Screening crystals that contain lead for a specified elastic constant C13

The task is to find, among 12 crystals that contain lead, a crystal with an elastic constant C13 of 25 GPa within 2 GPa. We use MACE-MPA-0 in MACE and treat the candidates one by one. Previous calculations provide the mean nearest-neighbour distance of all candidates, and the following table summarizes them.

| candidate | structure | mean nearest-neighbour distance (Å) |
|---|---|---|
| GeSnPb7C7 | P3m1 | 2.317 |
| PbSbPO6 | P312 | 1.872 |
| Ba3Zr2PbO9 | P-3m1 | 2.305 |
| AgAuPb4 | I422 | 3.078 |
| ZnPbAsP | P3m1 | 2.530 |
| HgPbTe2 | R-3m | 3.143 |
| ZrNbPb2O6 | P4mm | 2.126 |
| PbAs2O6 | P-31m | 1.954 |
| Ti2SnPb3O9 | P4mm | 2.037 |
| Sc2PbB2O7 | R32 | 1.614 |
| HfNiPb5 | P4/mmm | 2.985 |
| Pb6SeS5 | P-3m1 | 3.021 |

The choice of the next candidate follows a trend seen in earlier results for crystals that contain lead: a larger mean nearest-neighbour distance mostly comes with a lower elastic constant C13.

1. For Ti2SnPb3O9, our first candidate, the calculation yields 50 GPa.
2. The value lies above the target. We therefore choose ZnPbAsP, with a larger mean nearest-neighbour distance of 2.530 Å, and obtain 13 GPa.
3. A linear estimate from the last two results places the target near a mean nearest-neighbour distance of 2.370 Å. We take GeSnPb7C7, the closest of those left at 2.317 Å, and obtain 41 GPa.

This search does not reach its target of 25 GPa. After three runs, the results and the guiding rule confine the mean nearest-neighbour distance of the wanted crystal to values between 2.317 Å and 2.530 Å, a range that no untried candidate occupies. The value nearest to it is 13 GPa, obtained for ZnPbAsP.